# WMoN2 (P3m1): adjusting biaxial strain in the (0001) plane to reach a chosen mean nearest-neighbour distance

Task for WMoN2 (P3m1): tune the biaxial strain in the (0001) plane until the mean nearest-neighbour distance hits 2.1755 Å, within 0.0010 Å. All runs use PET-OMat-S in UPET 0.3.1. We can run the calculations only at 0, +1, +2 and +3 %.

At 0 % the calculation returns 2.1630 Å. The value so far is too low. Since stretching a crystal usually moves its atoms apart, the next run moves to +2 %, which gives 2.1762 Å.

The value is close enough to 2.1755 Å, so the search closes after two runs. For exactly 2.1755 Å, interpolation between runs suggests about +1.89 %.